Which of 14 crystals that contain tantalum has an effective electron mass of 0.704 mₑ, within 0.070 mₑ? We calculate the effective electron mass for one candidate at a time, with r2SCAN in GPAW.

Earlier calculations give the minimum direct gap of each candidate. The table lists them.

| candidate | structure | minimum direct gap (eV) |
|---|---|---|
| NaTaN2 | R-3m | 2.223 |
| Ta2O5 | Cm | 3.665 |
| YTaO4 | P2/c | 4.935 |
| LaTaO4 | P-4m2 | 3.109 |
| Ta3N5 | Cmcm | 1.839 |
| LuHf2TaO8 | I-4 | 4.454 |
| YTaSiGeO8 | I-4m2 | 4.050 |
| Ta3VO10 | Amm2 | 2.360 |
| TaAlO4 | Cmmm | 2.427 |
| Sr2TaInO6 | Fm-3m | 4.898 |
| La2TaNbO8 | P2 | 4.164 |
| TaPb2BiO6 | R-3 | 2.280 |
| TaNbAl2O8 | Cm | 4.338 |
| YScTaNbO8 | P2 | 4.392 |

The choice follows a trend from earlier results for crystals that contain tantalum: a larger minimum direct gap mostly comes with a larger effective electron mass.

First we calculate La2TaNbO8. We get 2.435 mₑ. Too high. Ta3N5 has a smaller minimum direct gap, 1.839 eV. Its result is 0.455 mₑ. The linear estimate gives a minimum direct gap of about 2.131 eV. Of the crystals left, NaTaN2 lies nearest, at 2.223 eV. We get 0.631 mₑ. We draw a straight line through the last two points. It predicts the target near a minimum direct gap of 2.382 eV. The closest remaining candidate is Ta3VO10 (2.360 eV). Its result is 1.527 mₑ. We need a lower value, so we move to a smaller minimum direct gap. TaPb2BiO6 has 2.280 eV and gives 0.668 mₑ. This is the crystal we are looking for, so the search ends.